### Biaxial strain in the (001) plane and the density of AlGa7As5P3 (Cm): locating a target value

We want the density of AlGa7As5P3 (Cm) to be 4.88 g/cm³, within 0.01 g/cm³. The question is which biaxial strain in the (001) plane gives this. Calculations with PET-OMAD-S+D3(BJ) in UPET answer it. Calculations are available only at -1.6, -0.8, 0, +0.8 and +1.6 %.

The first run is at −1.6 %. It gives 4.92 g/cm³. We have a value that is too high. It is known that stretching a crystal usually lowers its density. This points to −0.8 % as the next setting. That run gives 4.88 g/cm³. The target of 4.88 g/cm³ is reached within the tolerance. The search ends after two runs.